Using r2SCAN in the unnamed code, we calculate the change in volume per atom of 12 point defects in crystals that contain nitrogen one by one until we find a value within 0.10 % of 1.61 %. From earlier calculations, the distance to the site's neighbours of each candidate is already known:

\begin{tabular}{lrrr}
\hline
candidate & crystal structure & defect & mean distance to neighbours (Å) \\
\hline
Al2Ga4P5N & C2 & Zn-doped, cell of 36 atoms & 2.0680 \\
ZrMoN2 & P-6m2 & C-doped, cell of 36 atoms & 2.2764 \\
Hf2Ti4C3N3 & Cm & 12.5\% Fe & 2.1644 \\
NbCrN & P4/nmm & Mo-doped, cell of 24 atoms & 2.1380 \\
NbN & WC type & Y-doped, cell of 36 atoms & 2.3336 \\
YSc2InN4 & I-4m2 & S-doped, cell of 32 atoms & 2.5034 \\
Mg3BN3 & P6\_3/mmc & Ge-doped, cell of 56 atoms & 1.7597 \\
ZrHf5TiN7 & R3m & 6.67\% Bi & 2.4607 \\
NbMo2CN2 & P3m1 & F-doped, cell of 24 atoms & 2.3162 \\
AlGa2PN2 & P3m1 & O-doped, cell of 36 atoms & 2.0813 \\
Zr3C2N & P-31m & S-doped, cell of 36 atoms & 2.5222 \\
W2MoN3 & P-6m2 & C-doped, +2\% biaxial strain in the (0001) plane, cell of 24 atoms & 2.1899 \\
\hline
\end{tabular}

In earlier results for point defects in crystals that contain nitrogen, candidates with a larger distance to the site's neighbours mostly showed a larger change in volume per atom. That trend guides the selection here.

1. We start with O-doped AlGa2PN2. It gives 1.22 %.
2. Since the value is too low, the next choice is Mo-doped NbCrN, whose distance to the site's neighbours of 2.1380 Å is larger. It yields 1.54 %.

That result is within the tolerance, so this crystal is the one sought.